**Search among crystals of space group P-6m2 for a target transverse speed of sound**

The aim was to find which of 12 crystals of space group P-6m2 had a transverse speed of sound of 4.1 km/s, within 0.1 km/s. The transverse speed of sound was calculated for one candidate at a time with PET-OMat-S in UPET.

Earlier calculations had already given the mean nearest-neighbour distance for every candidate. These values are shown in the table.

| candidate | mean nearest-neighbour distance (Å) |
|---|---|
| ZrTa2N3 | 2.25 |
| Ti4P2IBr | 2.57 |
| TaMoN2 | 2.20 |
| W3MoN4 | 2.20 |
| CuRu3 | 2.62 |
| ZrTiInC | 2.43 |
| Sc2TaNbN4 | 2.22 |
| CoNi4Cu5 | 2.50 |
| RbGa6Au4 | 2.78 |
| ZrVN2 | 2.14 |
| Ta2Nb3P5 | 2.55 |
| Al3Ru3W2 | 2.69 |

Among crystals of space group P-6m2, a larger mean nearest-neighbour distance had mostly gone with a lower transverse speed of sound in earlier results. The search used this as a guide, within crystals of space group P-6m2 only. The first candidate was TaMoN2, with a calculated transverse speed of sound of 3.9 km/s. Below target, so the search moved to a smaller mean nearest-neighbour distance: ZrVN2 (2.14 Å) gave 4.1 km/s. With this result inside the tolerance, the crystal was identified and no further candidates were examined. The search used two runs.